The aim was to find the pressure for which the lattice parameter c of NbTeO (Pmn2_1) equals 5.52 Å to within 0.01 Å. To this end, PBEsol calculations were run with VASP. The accessible settings are restricted to 0, 5, 10 and 20 GPa, and no runs are possible at any other value.

At 0 GPa, a value of 5.58 Å was obtained in the first run.

A value that is too high has been obtained up to this point. Since pressure usually shortens the lattice parameters, the setting 5 GPa is selected next, and the result is 5.52 Å.

The tolerance is met, and the search is concluded with two runs in total.